This section searches for the biaxial strain in the (11-20) plane at which SnPbTeS (R3m) has a band gap of 0.30 eV, within 0.01 eV. The runs use PBE in GPAW. The data set covers -1.2, 0, +1.2 and +2.4 % and no intermediate settings.

First, at 0 %: 0.25 eV. This is too low, and one run does not show which way to go, so a second run follows at +2.4 %. It gives 0.33 eV. By a linear estimate from the last two runs, the target lies at about +1.5 %. Running at +1.2 %, the nearest available setting, gives 0.30 eV. This is within the tolerance, so the search ends here.